## The effective hole mass of crystals that contain hafnium and the closest match to a target

Which of 13 crystals that contain hafnium has an effective hole mass of 0.599 mₑ, within 0.100 mₑ? The effective hole mass is calculated with LDA in VASP 6.6.1, one candidate at a time. The following table lists the band gap for every candidate, taken from earlier calculations.

```
candidate       structure  band gap (eV)
Hf5SiN8               I-4          1.749
Hf4TiSi2GeO16       P-4m2          4.157
BaCaHf2O6              Pm          3.344
HfTiC2             P6_3mc          0.479
Hf3GeSn4N8             Pm          1.266
Hf3GeO8              Immm          2.236
Hf2SiGeO8            C2/m          1.602
Hf2TiSiO8           I-4m2          3.777
Ba2HfSi2O8           P4bm          4.280
BaHf2PbO6            I4mm          3.422
ZrHfIn4Si2O14          Cm          2.825
Ba2Ca2Hf3TiO12        P-4          2.740
Sr3ZrHfTiO9          Amm2          2.556
```

For crystals that contain hafnium, earlier results link a larger band gap to a larger effective hole mass in most cases. The choice of the next candidate follows this trend.

1. Starting with Hf2SiGeO8, the result is 1.659 mₑ.
2. Since the value lies above the target, HfTiC2 is chosen next for its smaller band gap of 0.479 eV. It yields 0.540 mₑ.

Its result meets the target of 0.599 mₑ within the tolerance, and the search among the crystals ends.